# Selecting among crystals of two elements by bulk modulus

We search 11 crystals of two elements for one with a bulk modulus of 212.6 GPa. A deviation of up to 9.0 GPa is accepted. Each candidate is calculated in turn with PET-OMAD-S in UPET.

The following table lists the volume per atom of the candidates. Each value is taken from earlier calculations.

| candidate | structure | volume per atom (Å³) |
|---|---|---|
| Zr3Pd5 | P4/mmm | 17.12 |
| Hf2Ta3 | C2/m | 19.02 |
| NbC | rock salt | 11.03 |
| LiTl | CsCl type | 19.93 |
| AgIr3 | P4/mmm | 14.69 |
| SrCl2 | fluorite | 27.47 |
| Pd5Mo | P-62m | 14.51 |
| RbO | Immm | 21.68 |
| LiZn2 | P6/mmm | 14.27 |
| SrLa3 | Cu3Au type | 37.39 |
| Si5Ge | P3m1 | 20.41 |

Earlier results for crystals of two elements help here. In them, volume per atom and bulk modulus mostly move in opposite directions. The choice of candidate follows from this. The first crystal tried is SrCl2. The result is 36.6 GPa. The value lies below the target. So the next candidate should have a smaller volume per atom. We take NbC, whose volume per atom is 11.03 Å³. The result is 264.7 GPa. By a straight line through the last two results, the target lies near a volume per atom of 14.79 Å³. We take AgIr3, whose volume per atom of 14.69 Å³ is closest among those left. It gives 256.8 GPa. This result is too high. A crystal with a larger volume per atom is tried next. That is Hf2Ta3, with a volume per atom of 19.02 Å³. It gives 130.0 GPa. Drawing a straight line through the two latest results gives a volume per atom of about 16.20 Å³. The nearest candidate left is Zr3Pd5, with a volume per atom of 17.12 Å³. Its result is 148.8 GPa. This search did not find a suitable crystal. For the target of 212.6 GPa, the wanted volume per atom should lie between 14.69 Å³ and 17.12 Å³. This range follows from the results so far and from the rule used in the search. No candidate still to be tried falls in it. The closest result in five runs was 256.8 GPa, found for AgIr3.